Our goal: tune the pressure until the lattice parameter b of AlB3N4 (Imm2) comes to 12.391 Å, to within 0.050 Å. Each run is an r2SCAN+D4 calculation done in the unnamed plane-wave code. The list of possible settings is short: 0, 1.5, 3 and 4.5 GPa. Nothing outside that list can be run.

At 0 GPa, our first calculation comes out at 12.881 Å. The result is too high. It helps to recall that pressure usually shortens the lattice parameters. Following that, we try 3 GPa, which gives 12.070 Å.

The linear estimate from the last two runs is about 1.8 GPa. We take 1.5 GPa, the nearest setting we have, which gives 12.407 Å. That is within the tolerance, and the search stops after three runs.